## Searching among films with (11-20) faces that contain carbon for a target surface energy

Which of 8 films with (11-20) faces that contain carbon has a surface energy of 0.7 J/m², within 0.1 J/m²? The surface energy is calculated for one candidate at a time with LDA in SIESTA 5.4.2.

Values of the mean nearest-neighbour distance are already available for all candidates from earlier calculations and are summarized in the following table.

| candidate | crystal structure | film | mean nearest-neighbour distance (Å) |
|---|---|---|---|
| VTlC2(11-20) | R3m | 5.2 Å | 1.9428 |
| Sc2SeC(11-20) | R3m | 5.6 Å | 2.1835 |
| GeSn2C(11-20) | R3m | 7.8 Å | 2.2801 |
| Ti2C(11-20) | R-3m | 4.6 Å | 2.0324 |
| Si3C(11-20) | P3m1 | 6.7 Å | 1.9751 |
| In2CO(11-20) | P-6m2 | 7.7 Å | 2.1616 |
| MgSnCS(11-20) | R3m | 5.7 Å | 2.0817 |
| NbVC(11-20) | P3m1 | 7.6 Å | 2.0083 |

For films with (11-20) faces that contain carbon, earlier results indicate that the surface energy is mostly lower when the mean nearest-neighbour distance is larger. The search makes use of this. For Ti2C(11-20), the first candidate, the surface energy comes out as 3.4 J/m². Since the result is too high, the next candidate should have a larger mean nearest-neighbour distance. We choose GeSn2C(11-20), with 2.2801 Å, and obtain 0.8 J/m². This crystal is therefore the one that was sought, and the search ends after two runs.